For Cd4TeSe2S (Pmm2), which strain along [100] under uniaxial stress brings the minimum direct gap to 0.321 eV, within 0.010 eV? Each trial is a PBE calculation in VASP. The available settings are -3, -1.5, 0, +1.5 and +3 %. There are no runs at any other setting.

First run, at -1.5 %: 0.256 eV.

That is too low, and one run does not tell us which way to go. So a second run at +1.5 %: it gives 0.387 eV.

A straight line through the last two runs reaches the target at about 0.0 %. The nearest available setting is 0 %, which gives 0.326 eV.

That meets the target of 0.321 eV within the tolerance, which ends the search.